We have 9 crystals that contain caesium, and we want the one whose Young's modulus comes to 17 GPa, give or take 1 GPa. Each candidate gets its own vdW-DF-cx calculation in SIESTA 5.4.2.

From earlier calculations, we already know the volume per atom of each candidate:

| candidate | volume per atom (Å³) |
|---|---|
| CsSnI3 (cubic perovskite) | 48.1 |
| Cs3RbCl4 (Im-3m) | 31.8 |
| CsCdSb (P4/nmm) | 35.8 |
| Cs3BrCl2 (Immm) | 43.7 |
| CsSnBr3 (cubic perovskite) | 39.8 |
| CsNbSe3 (cubic perovskite) | 27.2 |
| CsSnCl3 (cubic perovskite) | 34.8 |
| Cs2NaYF6 (Fm-3m) | 18.8 |
| CsRb3Cl4 (Im-3m) | 30.0 |

We can use a trend from earlier results: among crystals that contain caesium, when the volume per atom goes up, the Young's modulus mostly goes down. So when the Young's modulus should be lower, we pick a candidate whose volume per atom is larger.

We begin with CsSnCl3. The calculation gives 30 GPa. The result exceeds the target. The next choice, CsSnBr3, has a larger volume per atom of 39.8 Å³ and gives 26 GPa. The result exceeds the target, so a larger volume per atom is needed. Cs3BrCl2 has 43.7 Å³ and gives 17 GPa. This result is close enough to 17 GPa, which makes it the crystal we were after.